Dependence of the volume per atom of NaCoO2 (R-3m) on pressure, with a search for a set value

For NaCoO2 (R-3m), the pressure is sought at which the volume per atom comes to 9.05 Å³, with a tolerance of 0.04 Å³. Each run uses SCAN as implemented in GPAW 26.7.0. The available runs are restricted to the settings 0, 5, 10, 15 and 20 GPa.

Starting at 10 GPa, the calculation returns 8.81 Å³. The last value was too low. Because pressure lowers the volume per atom, the search continued at 0 GPa, where the value is 9.32 Å³. A straight line through the last two runs reaches the target at about 5.3 GPa. The nearest available setting is 5 GPa, which gives 9.04 Å³. With this result the target of 9.05 Å³ is met within the tolerance, and the search ends.